The question is which of 10 crystals that contain cadmium has a minimum optical phonon frequency of 29.77 cm⁻¹, within 2.00 cm⁻¹. We calculate the minimum optical phonon frequency for one candidate at a time, with PET-OMat-S in UPET. The table below lists the bulk modulus of each candidate, known from earlier calculations.

```
candidate   structure  bulk modulus (GPa)
Zn4CdSe3S2        R3m                  57
HgCdSe2           R3m                  43
CdAuGe8          Cmmm                  57
Cd5Te4Se         Imm2                  36
Mn2CdSi        P4/mmm                 115
CdSnSbP           R3m                  37
InCd2CuS4       I-42m                  58
Cd5Hg2TeS6        R3m                  48
CdNiSn2         P-3m1                  64
Cd5Se4S           R3m                  46
```

Earlier results for crystals that contain cadmium show that those with a higher bulk modulus mostly have a higher minimum optical phonon frequency. This guides the choice of the next candidate.

1. The first candidate is CdNiSn2. Its minimum optical phonon frequency comes out as 77.43 cm⁻¹.
2. Too high. The next candidate should have a lower bulk modulus, so we take Cd5Te4Se, whose bulk modulus is 36 GPa. Result: 29.51 cm⁻¹.

That meets the target of 29.77 cm⁻¹, so the search stops with this crystal.